The objective was a lattice parameter a of 5.254 Å (tolerance 0.003 Å) for Sc2AlInO6 (R3), adjusted through the pressure. Runs were done in MACE 0.3.16 with MACE-MPA-0. Only the settings 0, 2, 4 and 6 GPa were available for runs.

The search started at 2 GPa, which gave 5.260 Å.

The last result was too high. The next setting, 4 GPa, was chosen on the side indicated by the fact that pressure usually shortens the lattice parameters. It gave 5.244 Å. The search was closed with no setting inside the tolerance. Results for 2 GPa and 4 GPa, which were neighbours in the available set, lay on either side of 5.254 Å. 2 GPa gave the closer value, 5.260 Å. A straight-line fit between them reached the target at approximately 2.8 GPa.